### Selecting one of the crystals of space group P4/mmm by its basal-plane phonon-limited resistivity at 300 K

The question here is which of 11 crystals of space group P4/mmm has a basal-plane phonon-limited resistivity at 300 K of 6.9 μΩ cm, to within 0.5 μΩ cm. I calculated the basal-plane phonon-limited resistivity at 300 K of the candidates one after another with PBEsol, using the unnamed code. Table 1 lists the Drude plasma energy of each candidate, taken from earlier calculations.

```
candidate,Drude plasma energy (eV)
Pt3Ru,7.077
VWSi2Ge2,3.287
Ti2RuMo,6.749
TiAl2Ni,4.309
TaWSi2Ge2,3.932
Ti2NiMo,4.509
HfTiC2,3.494
ZnPd,7.266
ZnPt,7.463
CoNiSi4,5.618
Al3AuRu2,5.181
```

Among crystals of space group P4/mmm, a higher Drude plasma energy has in earlier calculations mostly gone together with a lower basal-plane phonon-limited resistivity at 300 K, and I relied on this to choose the next candidate.

I began with TiAl2Ni and found a basal-plane phonon-limited resistivity at 300 K of 13.8 μΩ cm. This is too high, so I turned to a crystal with a higher Drude plasma energy: CoNiSi4, whose Drude plasma energy is 5.618 eV. It gave 6.6 μΩ cm. This crystal is therefore the one I was looking for.